The question is which of 10 crystals that contain tin has a band gap of 2.70 eV, within 0.10 eV. I answer it by calculating the candidates one after another with r2SCAN+D3(BJ) in VASP 6.6.1. The starting point was a set of structures relaxed earlier with r2SCAN.

For every candidate I already have the mean atomic mass, given in this table.

| candidate | structure | mean atomic mass (u) |
|---|---|---|
| GeSnO4 | P2 | 42.6 |
| InAgSn | P3m1 | 113.8 |
| CsSnP | P4/nmm | 94.2 |
| MgSn2Sb2 | R-3m | 101.0 |
| MgCdSi4Sn2O12 | C2 | 33.9 |
| SrSnO3 | Pnma | 50.9 |
| ZnSnAsP | Pmm2 | 72.5 |
| SiSn7 | P3m1 | 107.4 |
| Si3SnSe7S | P1 | 65.7 |
| CuAg5Sn2 | Pmm2 | 105.0 |

For crystals that contain tin, the band gap is mostly smaller where the mean atomic mass is higher, according to earlier results. This guided my choice.

1. First I calculated Si3SnSe7S, and the band gap is 2.27 eV.
2. The value is below the target. I therefore chose GeSnO4, with its lower mean atomic mass of 42.6 u, and got 2.64 eV.

I therefore ended the search here, since this is the crystal I set out to find.